# Choosing the strain along [111] under uniaxial stress to tune the mean nearest-neighbour distance of Si4GeC3 (P-43m)

Question: which strain along [111] under uniaxial stress gives Si4GeC3 (P-43m) a mean nearest-neighbour distance of 2.0060 Å, to within 0.0003 Å? Runs with VASP at the PBE level settle it. The calculations are limited to -2, -1, 0, +1 and +2 %.

The first run, at 0 %, gives 2.0044 Å. +2 % is run next, because the value is too low and stretching a crystal usually moves its atoms apart. It gives 2.0059 Å. The target, 2.0060 Å, is met within tolerance, and the search ends.